# Young's modulus across crystals of space group P3m1 that contain selenium: progress toward a match

We have been working through 11 crystals of space group P3m1 that contain selenium to find one with a Young's modulus of 25.65 GPa, within 1.00 GPa, by calculating the Young's modulus of each candidate in turn with PET-MAD-S 1.6 in UPET. Earlier calculations have already given the volume per atom for every candidate, and these values are collected in the following table.

```
candidate    volume per atom (Å³)
Zn5HgTe5Se                 28.635
MgHgTeSe                   31.531
MgCd5Se3S3                 26.575
MgZn5Se3S3                 21.676
ZnCdHgSe3                  26.998
ZnCdSeS                    24.046
MgHg2Te2Se                 32.797
MgHg5Se3S3                 27.337
Mg2Cu4Se3S3                20.378
Zn2HgTe2Se                 28.815
Cu2SeS                     18.586
```

Among crystals of space group P3m1 that contain selenium, a larger volume per atom has generally gone together with a lower Young's modulus in earlier results, so the search was steered accordingly.

We began with MgHgTeSe and obtained a Young's modulus of 31.84 GPa.

This is too high, so we turned next to a crystal with a larger volume per atom, namely MgHg2Te2Se, whose volume per atom is 32.797 Å³. It gave 25.03 GPa.

The search therefore stopped with this crystal as the one being looked for.